## Finding the share of Se replaced by Te that gives InAgSe2 (R-3m) a chosen maximum zone-centre vibration frequency

Calculations with PBEsol, run in the unnamed code, can tell us at which share of Se replaced by Te the maximum zone-centre vibration frequency of InAgSe2 (R-3m) comes to 151.9 cm⁻¹, within a tolerance of 2.0 cm⁻¹. Only the following settings can be computed: 0, 16.7, 50, 83.3 and 100 %.

The first run, at 100 %, gives 128.6 cm⁻¹.

The first run already used a setting at one end of the available range, and its result came out too low. That leaves only settings on one side to try, so the next run uses 83.3 %. It gives 138.3 cm⁻¹.

The last two points, joined by a straight line, suggest about 60 %. So the next run is at 50 %, the nearest setting, with a result of 151.8 cm⁻¹.

The target of 151.9 cm⁻¹ has now been reached closely enough, and the search finishes after three runs.